We want the volume per atom of MgZnO2 (P3m1) at 12.283 Å³, within 0.020 Å³. Calculations with PBE in VASP 6.6.1 tell us which biaxial strain in the (0001) plane achieves this. Runs are available at -1, 0, +1 and +2 % and at no other setting, so the answer must be one of these.

Our first setting is +1 %. It gives 12.392 Å³. The last value is too high, and stretching a crystal usually gives it more volume. So we step to -1 %, where the calculation returns 12.154 Å³. If we draw a straight line through the last two results, it hits the target near +0.1 %. At 0 %, the nearest setting, we obtain 12.278 Å³. That value lies close enough to the target, 12.283 Å³, and we stop after three runs.